The task: find the biaxial strain in the (10-10) plane that gives BN (wurtzite) a minimum direct gap of 7.70 eV, within 0.02 eV. We use PBEsol in VASP 6.6.1. The available runs use -3, -2, -1 and 0 %, and nothing lies in between.

Starting at 0 %, we find 8.20 eV. The search starts at the end of the available range, but the value there is too high. As a result, every remaining candidate lies on one side, and −2 % comes next. It yields 7.95 eV. The value moves toward the target without reaching it. A run further on, at −3 %, returns 7.70 eV. The search ends after three runs, at −3 %, where the value of 7.70 eV meets the target of 7.70 eV.